The question was at which biaxial strain in the (100) plane the density of HfTa2NbO8 (Imm2) would come to 8.60 g/cm³, with a tolerance of 0.02 g/cm³. Calculations with r2SCAN in VASP 6.6.1 were used to answer it. The available settings were -0.8, 0, +0.8 and +1.6 %, and no runs were made at other values.

We started at 0 %, which gave 8.80 g/cm³. The next setting followed from physics: stretching a crystal usually lowers its density. As the value was too high, we ran +1.6 %, which gave 8.60 g/cm³. That result was close enough to 8.60 g/cm³, so the search stopped after two runs.